## Controlling the volume per atom of Ge2SiN4 (I-42d) with the biaxial strain in the (001) plane

Using UPET 0.3.1 with PET-OMat-S, we search for the biaxial strain in the (001) plane at which the volume per atom of Ge2SiN4 (I-42d) equals 10.62 Å³ to within 0.02 Å³. Keep in mind that runs are possible at -3.6, -2.4, -1.2 and 0 % and at no other settings.

We begin at 0 %, which gives 10.99 Å³.
The result is too high. Physics helps with the next choice here: stretching a crystal usually gives it more volume. Following this, we move to -1.2 %, which gives 10.86 Å³.
A linear estimate from the last two runs points to about -3.4 %. The nearest setting we can use is -3.6 %, and it gives 10.62 Å³.
This is within the tolerance, so the search ends here.